Which of 11 crystals that contain zinc has a shear modulus of 19 GPa, within 3 GPa? The shear modulus is calculated with PET-OMat-S in UPET, one candidate at a time. Known values of mean nearest-neighbour distance from earlier calculations:

| candidate | structure | mean nearest-neighbour distance (Å) |
|---|---|---|
| MgZnCd2Te3Se | Pmm2 | 2.6859 |
| Ta6ZnNi | Pm-3 | 2.6260 |
| ZnCd9Hg2S12 | Cm | 2.5266 |
| MgZn3Ge2Sn2N8 | P1 | 1.9714 |
| Zn2Re2O7 | Fd-3m | 2.0079 |
| TiZnO3 | R-3 | 1.9173 |
| Li6ZnAg | R-3m | 2.7731 |
| Ti4ZnGeC2 | P-6m2 | 2.2899 |
| NaZnAs | P4/nmm | 2.7614 |
| ZnAl4As4Se | R3m | 2.4596 |
| Mg3Zn3Cd2Te8 | Cmm2 | 2.7517 |

Among crystals that contain zinc, a larger mean nearest-neighbour distance mostly goes with lower values of shear modulus, according to earlier results. The search uses this.

1. The search starts with Zn2Re2O7: 64 GPa.
2. This is above the target. A candidate with a larger mean nearest-neighbour distance should help, and ZnCd9Hg2S12 has one, at 2.5266 Å. Its result is 18 GPa.

ZnCd9Hg2S12 meets the target with 18 GPa, after two runs.